This search uses PW91 in SIESTA to find out at which biaxial strain in the (0001) plane the density of BaSb2O6 (P-31m) comes to 5.336 g/cm³, within 0.010 g/cm³. Runs can be done only at -1.2, 0, +1.2 and +2.4 %, and at no other settings.

At 0 %, the first result is 5.261 g/cm³. The current value is too low. It is known that stretching a crystal usually lowers its density, so -1.2 % is the sensible next setting. It gives 5.332 g/cm³. That is within tolerance of the target, so the search stops here after two runs.